### Which pressure gives MnHO2 (P2_1/c) the wanted lattice parameter c

At which pressure does the lattice parameter c of MnHO2 (P2_1/c) reach 5.27 Å, within 0.01 Å? We answer this with r2SCAN calculations in VASP. Only the settings 0, 4, 8 and 16 GPa are available for runs.

We start at 0 GPa and obtain 5.32 Å. The value so far is too high. Since pressure usually shortens the lattice parameters, the search moves to 8 GPa, which gives 5.23 Å. From a linear estimate on the last two points, the target lies at about 4.4 GPa. The run at the nearest setting, 4 GPa, gives 5.27 Å. With the result inside the tolerance around the target of 5.27 Å, the search finishes after three runs.